Which of 12 elemental crystals has a Debye temperature of 633.16 K, within 20.00 K? I calculate the Debye temperature candidate by candidate with PBEsol in the unnamed plane-wave code.

From earlier calculations I already have the mean nearest-neighbour distance for every candidate:

```json
[
  {"candidate": "Re (fcc)", "mean nearest-neighbour distance (Å)": 2.7439},
  {"candidate": "Sn (R-3)", "mean nearest-neighbour distance (Å)": 2.8477},
  {"candidate": "Si (diamond)", "mean nearest-neighbour distance (Å)": 2.3529},
  {"candidate": "Y (P6_3/mmc)", "mean nearest-neighbour distance (Å)": 3.5028},
  {"candidate": "Gd (hcp)", "mean nearest-neighbour distance (Å)": 3.5142},
  {"candidate": "Mn (fcc)", "mean nearest-neighbour distance (Å)": 2.4467},
  {"candidate": "Ti (fcc)", "mean nearest-neighbour distance (Å)": 2.8684},
  {"candidate": "Ca (fcc)", "mean nearest-neighbour distance (Å)": 3.8567},
  {"candidate": "Sc (fcc)", "mean nearest-neighbour distance (Å)": 3.2189},
  {"candidate": "Ag (hcp)", "mean nearest-neighbour distance (Å)": 2.8501},
  {"candidate": "Al (hcp)", "mean nearest-neighbour distance (Å)": 2.8402},
  {"candidate": "Be (hcp)", "mean nearest-neighbour distance (Å)": 2.2018}
]
```

For elemental crystals, earlier results show the mean nearest-neighbour distance and the Debye temperature mostly moving in opposite directions: a larger mean nearest-neighbour distance, a lower Debye temperature. I choose the candidates with this in mind.

The first candidate is Gd, which gives 176.36 K.

With the result below the target, I go to a smaller mean nearest-neighbour distance and calculate Ti (2.8684 Å). It gives 364.53 K.

The last value is too low. I continue with Mn, whose mean nearest-neighbour distance of 2.4467 Å is smaller, and get 615.05 K.

This crystal is the one I was looking for, so the search ends here.